**Screening crystals of space group Pm for a given minimum direct gap**

This section looks for a minimum direct gap of 3.123 eV, within 0.090 eV, among 12 crystals of space group Pm. We compute the minimum direct gap of each candidate separately, with PBEsol in Quantum ESPRESSO 7.5.

For all candidates, the mean atomic mass is known in advance. It is given below.

| candidate | mean atomic mass (u) |
|---|---|
| YScAl2N4 | 30.5 |
| HfSi3Ge2N8 | 37.1 |
| CaZrTiPbO6 | 48.2 |
| CsLiH2O2 | 29.0 |
| Y3Al3Ga2N8 | 37.4 |
| AlGa2As2P | 57.9 |
| AlGa2InSb4 | 96.0 |
| Al2GaInSe6 | 71.2 |
| ScGa2InN4 | 44.4 |
| CdZnS2 | 60.5 |
| Ga2Sb2As3P | 79.8 |
| Mg3Zn3W2N8 | 46.8 |

Earlier results for crystals of space group Pm show that those with a higher mean atomic mass mostly have a smaller minimum direct gap. This guides the choice of candidate.

The first candidate is ScGa2InN4. Its minimum direct gap comes out at 1.318 eV.

This lies below the target. We therefore try CsLiH2O2, whose mean atomic mass is lower, at 29.0 u. Its result is 3.049 eV.

The crystal matches the target within the tolerance. The search ends.